Goal: a uniaxial stress of 0.09 GPa for CsCuAuCl3 (Ama2), within 0.02 GPa, by choice of strain along [100] under uniaxial stress. The runs are done with PBE in the unnamed code. The choice of settings is limited to -1.6, -0.8, +0.8 and +1.6 %.

A first run at -0.8 % returns -0.11 GPa. The value so far is too low. Since more stretching needs more tensile stress, the next run uses +0.8 %. It gives 0.10 GPa. This falls within the tolerance. The search is complete after two runs. Between the runs, the value of 0.09 GPa itself is reached at roughly +0.724 %.